This page tracks a search among 16 crystals of three elements. The goal is a band gap of 4.64 eV, give or take 0.30 eV. Candidates are calculated one by one with G0W0@PBE in VASP 6.6.1. We did not relax the structures again here. They had already been relaxed with PBE. The mean atomic mass is already known for every candidate. It is listed below.

<table>
<tr><th>candidate</th><th>mean atomic mass (u)</th></tr>
<tr><td>VTl3Se4 (I-43m)</td><td>122.50</td></tr>
<tr><td>YAl3N4 (P3m1)</td><td>28.23</td></tr>
<tr><td>Sr2TiO4 (I4/mmm)</td><td>41.01</td></tr>
<tr><td>AlBO3 (R-3c)</td><td>17.16</td></tr>
<tr><td>Al2GaN3 (Immm)</td><td>27.62</td></tr>
<tr><td>Al3InSb4 (P-43m)</td><td>85.35</td></tr>
<tr><td>NaSnP (P6_3mc)</td><td>57.56</td></tr>
<tr><td>Na2AuP (Cmcm)</td><td>68.48</td></tr>
<tr><td>CsLi3S2 (P-3m1)</td><td>36.31</td></tr>
<tr><td>YAl3N4 (Pm)</td><td>28.23</td></tr>
<tr><td>InAlN2 (Pmn2_1)</td><td>42.45</td></tr>
<tr><td>Be4SeS3 (P-43m)</td><td>26.40</td></tr>
<tr><td>AlGaF6 (R-3)</td><td>26.34</td></tr>
<tr><td>Al3Sb2As (Imm2)</td><td>66.56</td></tr>
<tr><td>Ba2ZrO4 (I4/mmm)</td><td>61.41</td></tr>
<tr><td>Ba4Se3S (Pm-3m)</td><td>102.29</td></tr>
</table>

Earlier results for crystals of three elements show a trend. Those with a higher mean atomic mass mostly have a smaller band gap. We use this to guide the choice.

We start with Na2AuP. The result is 0.56 eV.

The result is below the target. The next candidate should have a lower mean atomic mass. We take AlBO3, whose mean atomic mass is 17.16 u, and get 8.46 eV.

A straight line through the last two results puts the target at a mean atomic mass of about 41.98 u. Of the remaining candidates, InAlN2 comes nearest (42.45 u). It gives 1.85 eV.

Too low. We move to a lower mean atomic mass and try AlGaF6 (26.34 u). The result is 10.19 eV.

Drawing a straight line through the last two results gives a mean atomic mass of about 37.06 u. We pick CsLi3S2, whose mean atomic mass of 36.31 u is closest. It gives 4.48 eV.

This is the crystal the search was after. It took five runs to find it.